This exercise looks for an effective electron mass of 0.40 mₑ, within 0.01 mₑ, among 14 crystals that contain nitrogen. Candidates are run one after the other with optB88-vdW in SIESTA.

Previous calculations provide the minimum direct gap of each candidate. The table lists them.

```
candidate  structure  minimum direct gap (eV)
Ga3AlN4           Cm                     2.23
Al3B5N8         Imm2                     1.99
Si3Ge3N8          Pm                     3.00
ScGa2N3        I-4m2                     2.27
InBN2            R3m                     0.82
Y3AlN4            Cm                     1.82
LiH2N       P4_2/ncm                     3.39
YScIn2N4          Cm                     0.99
Al2InN3        P-3m1                     2.60
YScAlN3         P3m1                     1.58
Al4PN3            Cm                     0.48
Sc2InN3        P-3m1                     2.17
AlGa2N3       P6_3mc                     2.34
LiInNCl          R3m                     0.98
```

The search is guided by earlier results for crystals that contain nitrogen: where the minimum direct gap is larger, the effective electron mass is mostly larger too.

We start with LiInNCl and obtain an effective electron mass of 0.16 mₑ.

This is too low, so the next candidate has a larger minimum direct gap: AlGa2N3, with 2.34 eV. It gives 0.20 mₑ.

Since the value is below the target, the next choice is LiH2N, whose minimum direct gap is larger at 3.39 eV. The result is 0.51 mₑ.

Drawing a straight line through the last two results gives a minimum direct gap of about 3.02 eV for the target. Next, then, is Si3Ge3N8 (3.00 eV), with 0.40 mₑ.

With this result the target of 0.40 mₑ is met, and the search among the crystals is complete.